Search for an effective electron mass target among crystals of three elements

Target: effective electron mass = 0.18 mₑ ± 0.01 mₑ. Candidates: 9 crystals of three elements. Method: PBEsol+D3 in SIESTA, one candidate per run.

For each candidate, the band gap is available from earlier calculations. The values are these:

| candidate | band gap (eV) |
|---|---|
| BaIF (P4/nmm) | 4.01 |
| ZnSnO3 (R32) | 0.98 |
| Mg5Se2S3 (R3m) | 2.70 |
| Zn3Te2Se (P3m1) | 0.71 |
| Zn3Te2S (I-4m2) | 1.32 |
| Cs2SiF6 (Fm-3m) | 7.53 |
| CdPbI4 (P3m1) | 1.82 |
| CaSi2O5 (C2/c) | 5.03 |
| In3Se2S (Cm) | 0.37 |

In earlier results for crystals of three elements, the effective electron mass mostly rises with the band gap: a larger band gap goes with a larger effective electron mass. The candidates are chosen accordingly.

Zn3Te2Se is calculated first. Its effective electron mass is 0.09 mₑ.

Since the value lies below the target, CdPbI4 is chosen for its larger band gap of 1.82 eV. It yields 0.43 mₑ.

From a straight line through the two latest results, the band gap sought is about 1.00 eV, so ZnSnO3, whose band gap of 0.98 eV is nearest among those remaining, is calculated next. It gives 0.18 mₑ.

The tolerance is met, and this crystal is the one looked for. The search took three runs.